At which uniaxial strain along z does the pressure of HfN (rock salt) come to 1.8 GPa, within 0.3 GPa? This is answered by PBE calculations carried out in the unnamed plane-wave code. Results can be obtained at -3, -2.5, -2, -1.5, -1, -0.5, +0.5, +1, +1.5, +2, +2.5 and +3 % and at no intermediate or additional settings.

The calculation at -1 % yields 2.8 GPa. It is known that stretching a crystal lowers the pressure in it. With the current value too high, +2.5 % was therefore chosen next, and -5.8 GPa was obtained.

Linear estimation from the last two runs gives about -0.59 %. The run is made at -0.5 %, the closest available, with the result 1.3 GPa. The search ends without a match. The results for -1 % and -0.5 %, which are adjacent settings, bracket 1.8 GPa, yet both fall outside the tolerance. -0.5 % comes closest, at 1.3 GPa. Linear interpolation places the target at roughly -0.67 %.